To find a crystal among 11 films with (110) faces with an ionisation energy of 6.36 eV, within 0.10 eV, the candidates were calculated one by one with HSE06@PBE, using GPAW. Before these calculations, the structures had been relaxed using PBE.

Values of the band gap for all candidates came from earlier calculations and are shown below.

```
candidate        crystal structure                     film  band gap (eV)
Cs2PtI2Br4(110)                  –    8 Å, I at the surface            1.8
CsKTe3(110)                 Cmc2_1                    6.9 Å            1.8
Cd2As2O7(110)                 C2/m                   16.7 Å            3.3
CdSe(110)                        –  13 Å, Se at the surface            1.8
Al2O3(110)                    C2/m                    8.6 Å            4.9
Y2Si2O7(110)                  C2/m                    5.4 Å            5.4
SnS2(110)                    I-42d                   13.0 Å            2.5
Pb2SeS(110)                 P4/mmm                   12.2 Å            1.6
RbNaICl(110)                  P4mm                   12.9 Å            4.8
GaP(110)                         –   12 Å, P at the surface            1.9
MgSiN2(110)                  I-42d                    6.5 Å            3.6
```

Previous results for films with (110) faces indicated that the band gap and the ionisation energy mostly rose together, with a larger band gap usually meaning a higher ionisation energy. This informed the selection.

For the first candidate, Pb2SeS(110), the calculation gave an ionisation energy of 4.80 eV. As the result lay below the target, MgSiN2(110) was taken next for its larger band gap of 3.6 eV, and it gave 6.15 eV. Since the result was too low, the next candidate was chosen with a larger band gap. This was RbNaICl(110) (4.8 eV), which gave 6.41 eV. This was the crystal that had been sought, and the search ended there.